# Which thickness of a film with (110) faces brings YIr (CsCl type) to the wanted surface energy

The question was at which thickness of a film with (110) faces the surface energy of YIr (CsCl type) reaches 1.55 J/m², within 0.01 J/m². I answered it with r2SCAN calculations in GPAW 26.7.0. For the setting itself, the options are limited to 4.8, 9.6, 14.3 and 19.1 Å.

The first run, at 19.1 Å, gave 1.62 J/m².

After the first result came back too high at an end of the range, the search could only go one way. 9.6 Å was next in line and returned 1.55 J/m². With that, the target of 1.55 J/m² is met within the tolerance, and the search is done.